Which of 11 crystals of four elements has a minimum direct gap of 0.83 eV, within 0.09 eV? We calculate the minimum direct gap for one candidate at a time, with PBE in VASP 6.6.1.

We already know the mean nearest-neighbour distance of every candidate from earlier calculations. Here they are.

| candidate | mean nearest-neighbour distance (Å) |
|---|---|
| Cs2Sn2I3Cl3 (P-4m2) | 3.177 |
| InBiSO2 (I4mm) | 2.412 |
| SiGe3Sn2N8 (Pm) | 1.851 |
| KAg2SbS4 (I-42m) | 2.541 |
| LaGa2BiO6 (I-42m) | 2.090 |
| CsRbPtCl6 (F-43m) | 2.646 |
| ScAlIn2N4 (P2/m) | 2.206 |
| LiTi2BiO6 (Pmm2) | 1.918 |
| HfSi2GeO8 (R3m) | 1.657 |
| SiGeSn2O8 (R3m) | 1.718 |
| MgGeSn2O6 (R3) | 2.095 |

Among crystals of four elements, a larger mean nearest-neighbour distance mostly goes with a smaller minimum direct gap, as earlier results show. This guides our next pick.

The search begins with ScAlIn2N4, at a minimum direct gap of 1.18 eV.

This is too high. So we pick a crystal with a larger mean nearest-neighbour distance: InBiSO2, with 2.412 Å. It gives 0.86 eV.

So this crystal is the one we want. The search ends.